This section determines the biaxial strain in the (001) plane that brings the maximum zone-centre phonon frequency without LO shift of Si3Ge (P2/m) to 500.6 cm⁻¹, to within 1.0 cm⁻¹, using r2SCAN as implemented in VASP 6.6.1. Calculations are available only at the settings 0, +0.8, +1.6 and +2.4 %.

A first calculation at +0.8 % gives a value of 498.8 cm⁻¹. Since the result is too low and its dependence on the setting is not yet known, a second calculation is made at +1.6 %, giving 494.2 cm⁻¹. The change went the wrong way. A calculation on the other side, at 0 %, yields 503.9 cm⁻¹. No setting satisfies the tolerance in this case. The results for 0 % and +0.8 %, which are neighbours among the available settings, bracket the target of 500.6 cm⁻¹ without either coming close enough. The best of them is +0.8 %, with 498.8 cm⁻¹. On a straight line between the two results, the target corresponds to about +0.52 %.